**Adjusting strain along [0001] under uniaxial stress to reach a chosen birefringence in YCuO2 (P6_3/mmc)**

Goal: a birefringence of -0.1396 (within 0.0010) for YCuO2 (P6_3/mmc), to be reached by adjusting the strain along [0001] under uniaxial stress. All runs used PBEsol in the unnamed plane-wave code. Runs were possible only at -1.6, -0.8, 0 and +0.8 %.

A first calculation at -1.6 % gave -0.1464. The result of the first run, made at an end of the range of settings, was too low. That left only the settings on one side. 0 % was tried next and gave -0.1329. A linear estimate placed the target at about -0.79 %. The run was made at -0.8 % instead, as the nearest possible setting, and gave -0.1398. That met the target within the tolerance. The search was closed after three runs.